### Finding the pressure at which LiGaAsCl (I2_12_12_1) reaches a wanted mean nearest-neighbour distance

For LiGaAsCl (I2_12_12_1), we ask which pressure gives a mean nearest-neighbour distance of 2.360 Å, with a tolerance of 0.004 Å, and answer it with PBE runs in the unnamed plane-wave code. Runs can be performed at 0, 1.5, 3 and 6 GPa, but not at any intermediate setting.

We start at 0 GPa, which gives 2.411 Å. Given that pressure usually brings the atoms closer together, we step from a result that is too high to 1.5 GPa. There we find 2.383 Å. Drawing a straight line through the latest two points puts the target near 2.7 GPa. At 3 GPa, the closest setting, the result is 2.360 Å. This is within the tolerance, so the search ends here after three runs.

For reference, all of these runs are collected below in the order they were carried out.

| pressure (GPa) | mean nearest-neighbour distance (Å) |
|---|---|
| 0 | 2.411 |
| 1.5 | 2.383 |
| 3 | 2.360 |